### Density of ZnAlGaS4 (I-4) as a function of pressure

This search determines the pressure that gives ZnAlGaS4 (I-4) a density of 3.323 g/cm³ within 0.006 g/cm³. Each run is an r2SCAN calculation in GPAW. Only the following settings can be computed: 0, 0.5, 1 and 2 GPa.

The search begins at 0 GPa, which gives 3.293 g/cm³.

The value so far is too low. Since pressure raises the density, the next setting is 0.5 GPa, which gives 3.324 g/cm³.

The value falls inside the tolerance, which ends the search.

An interpolation between the runs puts the exact value of 3.323 g/cm³ at about 0.484 GPa.